The question is at which biaxial strain in the (001) plane the strain normal to the plane of BiSbO4 (Cmmm) reaches 1.2 %, within 0.1 %. I answered it with MACE-MPA-0 calculations in MACE 0.3.16. For this one, runs can be done at -1.6, -0.8, +0.8 and +1.6 % and nowhere in between.

A first calculation at +1.6 % comes out at -1.1 %.

At this point the result is too low. The physics helps here: a crystal that is stretched in a plane usually gets thinner across it. So +0.8 % is the sensible next step, and it returns -0.6 %.

A linear estimate from the last two runs says about -2.08 %. So the next run is at -1.6 %, the nearest available, giving 1.3 %.

That meets the target within the tolerance, and the search ends here.